Using GPAW 26.7.0 with r2SCAN+D3(BJ), a series of runs is made to locate the biaxial strain in the (0001) plane at which the band gap of AlGaSeS (P3m1) matches 1.53 eV to within 0.01 eV. The available runs are restricted to -1.2, 0, +1.2 and +2.4 %.

Starting at 0 % yields 1.61 eV.

That is too high, but which way to go is not yet known from one run. A trial at +1.2 % gives 1.53 eV. This falls within tolerance, so the search is complete after two runs.